## Target band gap for In2SeS (R3m) and the number of layers that yields it

For In2SeS (R3m), the number of layers is changed until the band gap comes to 0.885 eV, within 0.040 eV. Method: LDA. Program: SIESTA 5.4.2. Relaxation of the structures was done earlier, with r2SCAN+D3(BJ). Runs are available only at 1, 2, 3 and 4 layers.

The first run is at 1 layer. It gives 1.604 eV. The first run used the setting at the end of the range, and its value was too high. Only settings on one side remain. The next run uses 2 layers and gives 1.114 eV.

That step was too small. The next run goes further, to 3 layers. It gives 0.870 eV. This meets the target of 0.885 eV. No further runs.